Tuning of Mg3HgO4 (Cmmm) toward a target band gap by means of the biaxial strain in the (100) plane

For Mg3HgO4 (Cmmm), the biaxial strain in the (100) plane is sought at which a band gap of 0.853 eV is obtained, with a tolerance of 0.010 eV. All runs were carried out with PBE in ABINIT. Runs can be carried out at -2.25, -1.5, -0.75 and 0 % and at no other settings.

The initial run is performed at 0 % and gives 0.707 eV. With the first run placed at the extreme setting and its value too low, all remaining candidates lay on one side. Of these, -0.75 % was calculated next and yielded 0.777 eV. The last two runs define a straight line that meets the target near -1.56 %. The closest setting that can be used is -1.5 %, which gives 0.856 eV. This result meets the target within the tolerance. The search was accordingly concluded, three runs having been made in all.